The aim is to find the biaxial strain in the (001) plane that brings the mean nearest-neighbour distance of Ti2NbSi2Ge (P2/m) to 2.62 Å, with a tolerance of 0.01 Å. Runs were done with r2SCAN in VASP. It should be kept in mind that calculations are possible at 0, +1.5, +3 and +4.5 % and at no other settings.

At 0 %, a value of 2.58 Å is obtained. The value so far is too low. Since stretching a crystal usually moves its atoms apart, the next run uses +3 %, which gives 2.60 Å. The direction was correct but the step was too short. At +4.5 %, further along, 2.62 Å is obtained. With 2.62 Å at +4.5 %, the target of 2.62 Å is met. In total, three runs were needed.

The table below lists every run mentioned above, in the sequence in which the runs were made.

```
strain (%)  mean nearest-neighbour distance (Å)
0                                          2.58
3                                          2.60
4.5                                        2.62
```